Calculations with PBEsol in FLEUR MaX-R8.1 were run to find the biaxial strain in the (001) plane that brought the minimum direct gap of KNbO3 (cubic perovskite) to 2.190 eV within 0.001 eV. Only the settings -2, -1, 0, +1 and +2 % were available for runs.

The first run, at 0 %, gave 2.173 eV. The result fell short of the target, and a single run did not show which way to go. A second run at +2 % gave 2.090 eV. That step was in the wrong direction. A run at −1 % on the opposite side followed and returned 2.187 eV. The change was in the right direction but too small. A run further on, at −2 %, gave 2.190 eV. This was within the tolerance, and the search ended after four runs.